# Progress on matching a set effective hole mass among crystals of space group P31m

Our aim was to identify, among 10 crystals of space group P31m, a crystal with an effective hole mass of 0.55 mₑ to within 0.01 mₑ. Each candidate's effective hole mass was calculated in turn with r2SCAN in the unnamed code.

As a starting point, the band gap of each candidate, obtained in earlier calculations, is given in the table below.

```
candidate      band gap (eV)
ZnCd5SeS5              1.575
Al3GaIn2N6             1.962
Si2SnC                 0.554
AlGa2In3As6            0.448
AlGa2In3P6             1.422
Sc3Al3In5BN12          1.381
GaIn2B3P3N3            0.312
B6SbP5                 1.235
Al5InP6                2.193
AlGa2In3N6             0.948
```

Within crystals of space group P31m, earlier results show the band gap and the effective hole mass rising together for the most part, with a larger band gap mostly meaning a larger effective hole mass, and this informed the order of the search. The first candidate was B6SbP5, whose effective hole mass came out as 0.35 mₑ. The result was too low. We therefore chose a candidate with a larger band gap, Al3GaIn2N6 with 1.962 eV, and obtained 0.54 mₑ. This is the crystal that was sought, so the search ended here after two runs.